# Finding the pressure at which MgSiO3 (Cmcm) has the required median optical transition energy

The aim is to find the pressure at which the median optical transition energy of MgSiO3 (Cmcm) comes to 22.24 eV, within 0.01 eV, using r2SCAN (shifted to the LC-ωPBE gap) calculations in VASP. The accessible settings are limited to 0, 1.5, 3 and 4.5 GPa, and no intermediate values can be run.

The search starts at 0 GPa, which gives 22.05 eV. Because the opening run used the extreme setting and fell short of the target, the remaining options all lie on one side of it. Next in line is 3 GPa, with a result of 22.24 eV. This is within the tolerance of the target, and the search ends.